Search over biaxial strain in its plane for a wanted band gap of NiIBr (single layer)

For NiIBr (single layer), the biaxial strain in its plane was sought at which the band gap equals 0.23 eV, within 0.01 eV. The answer was obtained from PBEsol calculations in VASP. The settings at which runs are possible are limited to 0, +1, +2 and +4 %.

The first run, at 0 %, gave 0.15 eV. Since the first run already used an extreme setting and its value came out too low, the search could only continue in one direction. The next run was made at +1 %, which gave 0.23 eV. This agrees with the target of 0.23 eV within the tolerance. In total, two runs were made.